I looked for the biaxial strain in the (001) plane at which Li6AsClO5 (F-43m) has a mean nearest-neighbour distance of 1.9317 Å, allowing 0.0005 Å either way, using PBEsol in VASP 6.6.1. Please keep in mind that the runs are restricted to 0, +0.75, +1.5 and +2.25 %.

A first run at +1.5 % gave a value of 1.9352 Å.

With the result too high, I relied on the fact that stretching a crystal usually moves its atoms apart. That points towards 0 %, which gave 1.9283 Å.

On a straight line through the two latest runs, the target falls at about +0.74 %. The run at +0.75 %, the closest available, gave 1.9318 Å.

As this is within the tolerance, no further runs were needed. The search took three runs in total.